At which strain along [001] under uniaxial stress does the volume per atom of Sb2O3 (Pccn) reach 16.58 Å³, within 0.01 Å³? Runs with PET-MAD-S 1.6 in UPET answer this. The available settings are -2.25, -1.5, -0.75 and 0 %. No other setting can be run.

A first run at 0 % yields 16.66 Å³.
It is known that stretching a crystal usually gives it more volume. Because the current value is too high, the next run used -0.75 % and obtained 16.58 Å³.
That result is within the tolerance, and the search stops after two runs.